This section searches 8 crystals that contain aluminium for a maximum zone-centre phonon frequency without LO shift of 374.65 cm⁻¹, within 20.00 cm⁻¹. Each candidate is calculated in turn with PET-OMat-S in UPET 0.3.1.

The table shows the volume per atom for each candidate. These values were obtained in earlier calculations.

| candidate | structure | volume per atom (Å³) |
|---|---|---|
| Ti2Al3AgRu4 | P4mm | 14.61 |
| AlGaRu2 | Heusler | 13.72 |
| Al6PN5 | Cm | 12.01 |
| LaScAl2N4 | R-3m | 11.41 |
| TiAlBi2O6 | R3 | 12.16 |
| TiTaAl2 | P2/m | 17.04 |
| Al2CoNi | Pmn2_1 | 12.83 |
| MgAlB2C2 | Pmm2 | 10.70 |

For crystals that contain aluminium, earlier results link volume per atom and maximum zone-centre phonon frequency without LO shift. A higher value of one mostly comes with a lower value of the other. The choice of candidates follows this.

The first run is for TiAlBi2O6. It gives 640.86 cm⁻¹. This result is too high. A crystal with a larger volume per atom is therefore next. This is Ti2Al3AgRu4, with a volume per atom of 14.61 Å³. It gives 371.15 cm⁻¹. The result matches the target of 374.65 cm⁻¹ within the tolerance. The search ends with this crystal.